The question in this part is which of 14 single layers has an ionisation energy of 6.124 eV, within 0.100 eV, where the ionisation energy is calculated for one candidate at a time with r2SCAN+D3(BJ) in GPAW. For the structures, I used geometries that had been relaxed earlier with PBEsol.

The following table summarises the band gap of each candidate as known from earlier calculations.

```
candidate,band gap (eV)
AgCl,2.331
MgBr2,5.832
Mg3BrCl5,6.674
Sb2Te3,0.937
GaInSeS,1.873
PbO,2.750
AgBr,2.264
SnO,2.858
Mg3Br4Cl2,6.155
Sb2Se3,0.790
Mg3Br5Cl,5.900
MgCdCl4,5.084
MgCl2,7.106
AgI,2.546
```

Previous results for single layers reveal a tendency for a larger band gap to accompany a higher ionisation energy, and the candidates were chosen with this in mind.

The first calculation was done for Sb2Se3, and the result is 5.539 eV.

The value is below the target, so the search moves to a candidate with a larger band gap. This is GaInSeS, whose band gap is 1.873 eV, and it gives 6.138 eV.

This is close enough to the target of 6.124 eV, so this crystal is the one that was sought, found after two runs.